Adjustment of biaxial strain in the (001) plane to obtain a prescribed volume per atom for NbMn2Al (Heusler)

It is to be determined at which biaxial strain in the (001) plane the volume per atom of NbMn2Al (Heusler) reaches 13.558 Å³, within 0.010 Å³. This is answered by calculations with PBE in GPAW 26.7.0. No setting other than -0.5, 0, +0.5 and +1 % can be used in a run.

Starting at 0 %, the first result is 13.485 Å³. Because stretching a crystal usually gives it more volume and the current value is too low, +1 % is chosen for the next run. It yields 13.629 Å³. From a linear estimate based on the last two results, the target is expected near +0.51 %. The closest setting that can be used is +0.5 %, where 13.556 Å³ is obtained. The search therefore ends, the target of 13.558 Å³ having been reached within the tolerance after three runs.

A complete record of the runs is given in the following table, ordered as they were performed.

| strain (%) | volume per atom (Å³) |
|---|---|
| 0 | 13.485 |
| 1 | 13.629 |
| 0.5 | 13.556 |